The search covers 14 crystals with the spinel structure. Target: an elastic constant C12 of 129 GPa, within 4 GPa. Each candidate is calculated in turn, with MACE-MPA-0 in MACE.

Earlier calculations give the mean nearest-neighbour distance of each candidate:

| candidate | mean nearest-neighbour distance (Å) |
|---|---|
| CaMn2Se4 | 2.641 |
| LiTi2Se4 | 2.509 |
| MgAl2O4 | 1.939 |
| MgIr2O4 | 2.051 |
| Ti2CoO4 | 2.004 |
| CaNi2Se4 | 2.528 |
| FeCo2S4 | 2.160 |
| Lu2HgS4 | 2.638 |
| MgNi2O4 | 1.981 |
| CaFe2Se4 | 2.507 |
| Al2CuO4 | 1.937 |
| La2CdS4 | 2.718 |
| Ni2CuTe4 | 2.572 |
| ZnCo2Se4 | 2.418 |

For crystals with the spinel structure, mean nearest-neighbour distance and elastic constant C12 tend to move in opposite directions. Earlier results show a larger mean nearest-neighbour distance mostly paired with a lower elastic constant C12. This steers the choice.

1. First up: La2CdS4, with a calculated elastic constant C12 of 44 GPa.
2. Too low. FeCo2S4, with a smaller mean nearest-neighbour distance of 2.160 Å, comes next. It yields 99 GPa.
3. The value lies below the target. A candidate with a smaller mean nearest-neighbour distance is needed. MgNi2O4, at 1.981 Å, gives 163 GPa.
4. By a linear estimate, the target lies near a mean nearest-neighbour distance of 2.076 Å. The next candidate is MgIr2O4 (2.051 Å), the closest left. It gives 131 GPa.

This is the crystal that was looked for. The search took four runs.